To find which of 9 crystals of space group P3m1 that contain carbon has a density of states near the Fermi level of 0.143 states/eV per atom within 0.009 states/eV per atom, I calculated the candidates one by one using VASP at the r2SCAN+rVV10 level. The crystal structures were relaxed beforehand with a different method, rev-vdW-DF2.

The candidates and their known mean atomic masses are as follows.

| candidate | mean atomic mass (u) |
|---|---|
| Si3Ge2Sn2C3 | 50.3 |
| PtSiSnC | 88.5 |
| Si2Ge2SnC | 55.4 |
| Ge2SnPb2C | 115.1 |
| GePbCS | 81.0 |
| GePbSeC | 92.7 |
| SnGeSiC | 57.9 |
| Si4GeC3 | 27.6 |
| Si3Sn2Pb2C3 | 77.2 |

In earlier results for crystals of space group P3m1 that contain carbon, those with a higher mean atomic mass mostly had a higher density of states near the Fermi level. I relied on this when choosing the next candidate.

I began with PtSiSnC, which gave 0.262 states/eV per atom.

To bring the value down, I chose SnGeSiC, whose mean atomic mass is lower at 57.9 u. Its result was 0.167 states/eV per atom.

From the last two results, a linear estimate pointed to a mean atomic mass of about 50.2 u. Among the remaining candidates, Si3Ge2Sn2C3 was closest, with 50.3 u, and its result was 0.141 states/eV per atom.

The calculation for Si3Ge2Sn2C3 gave 0.141 states/eV per atom, which meets the target of 0.143 states/eV per atom.